Calculations with LDA, carried out in VASP, were used to determine the biaxial strain in the (0001) plane at which the minimum direct gap of Si3Ge3N8 (R3) equals 3.147 eV within 0.010 eV. The geometries used here were obtained from an earlier relaxation with PBEsol. Calculations are available only at the following settings: -3.6, -2.4, -1.2 and 0 %.

The first run, at -2.4 %, gives 3.231 eV. As the result exceeds the target and its dependence is not yet known, a further run is made at 0 %. It gives 2.986 eV.

On a straight line through the last two results, the target lies at approximately -1.6 %. At -1.2 %, the closest available setting, the value is 3.145 eV. As the result falls within the tolerance, the search is complete.